## Finding the strain along [0001] under uniaxial stress that gives AlB5N6 (R3) a target minimum direct gap

This search asks at which strain along [0001] under uniaxial stress the minimum direct gap of AlB5N6 (R3) reaches 8.39 eV, within 0.01 eV. GLLB-SC calculations in GPAW answer it. The calculations start from structures already relaxed with PBE. For this question, the data set offers runs at -1, 0, +1 and +2 % and nowhere else.

Starting at 0 %, the calculation gives 8.32 eV. Since the value is too low and one run gives no direction, the next run goes to +1 %. It returns 8.28 eV. From a linear estimate through the last two points, the target lies near -1.7 %. We take -1 %, the nearest setting, and get 8.39 eV. That matches the target of 8.39 eV within the tolerance, and the search ends after three runs.

The following table records all runs from this section in the order they ran.

| strain (%) | minimum direct gap (eV) |
|---|---|
| 0 | 8.32 |
| 1 | 8.28 |
| -1 | 8.39 |